Using LAMMPS 22 Jul 2025 with Tersoff, we search for the strain along [0001] under uniaxial stress at which the transverse strain of ZnO (wurtzite) comes to -0.508 % within 0.060 %. Runs are only possible at the following settings: -2, -1, +1 and +2 %.

The search begins at -2 %, with a result of 0.660 %. So far the value is too high. Since a crystal that is stretched in one direction usually shrinks across it, the next run moves to the side that this points to, with -1 %, and gives 0.331 %. From a linear estimate based on the last two runs, the target lies at about +1.6 %. Running at +2 %, the nearest available setting, yields -0.647 %. The runs at -1 % and +2 % fall on either side of the target. A run at +1 %, between the two, gives -0.326 %. No available setting works here. The neighbouring settings +1 % and +2 % bracket the target of -0.508 %, yet both miss it by more than the tolerance. The closest result comes from +2 %, at -0.647 %. Drawing a straight line between the two results puts the target at roughly +1.6 %.